Which of 10 crystals of two elements has a band gap of 0.683 eV, within 0.100 eV? Runs with LDA+SOC in GPAW 26.7.0 test one candidate at a time. The structures used here come from a relaxation with r2SCAN+D3(BJ). That step came first. For every candidate, the mean atomic mass is known in advance. It is listed below.

```
candidate  structure  mean atomic mass (u)
YCl            P-3m1                 62.18
TaTe2           C2/m                145.38
BeBr2           Ibam                 56.27
ZrSe3         P2_1/m                 82.03
In2Se3          R-3m                 93.31
YBr            P-3m1                 84.41
GaSe        P6_3/mmc                 74.35
BeI2            Ibam                 87.60
HfS2       CdI2 type                 80.87
HBr             I4mm                 40.46
```

Earlier data on crystals of two elements: mean atomic mass and band gap mostly move in opposite directions. So a higher mean atomic mass points to a smaller band gap. This guides the selection.

Start with HBr. The run gives 3.600 eV. Above the target. Next candidate: ZrSe3, with a higher mean atomic mass of 82.03 u. Result: 0.194 eV. A linear estimate places the target near a mean atomic mass of 76.06 u. The next candidate is GaSe (74.35 u), the closest of those remaining, with a result of 0.717 eV. It meets the target of 0.683 eV within the tolerance. The search stops after three runs.